The task is to pick from 12 sheets that contain selenium one whose effective electron mass is 0.23 mₑ, to within 0.02 mₑ. I run PBE+D3(BJ) calculations in the unnamed plane-wave code for one candidate after another. Earlier calculations give the minimum direct gap of each candidate, as listed below.

```
candidate,form,minimum direct gap (eV)
MoSe2,5 layers,1.5
Bi3SbTe5Se,single layer,1.1
GaIn3Se3S,2 layers,1.2
Mo3Se2S4,single layer,1.7
In4TeSe2S,single layer,1.3
GaInTeSe,3 layers,0.7
GaInSe3,single layer,0.5
Hg3AsSe3SI,2 layers,1.2
InSe,single layer,1.7
SiSeS,single layer,1.4
Ga2TeSe,single layer,1.3
ZnSnSe2,2 layers,0.8
```

Earlier results for sheets that contain selenium show that those with a larger minimum direct gap mostly have a larger effective electron mass. I use this to choose the next candidate.

The first candidate is GaIn3Se3S. Its effective electron mass is 0.16 mₑ.

Too low. I move to a larger minimum direct gap and choose SiSeS (1.4 eV), which gives 0.25 mₑ.

This crystal is the answer, and I need no further candidates.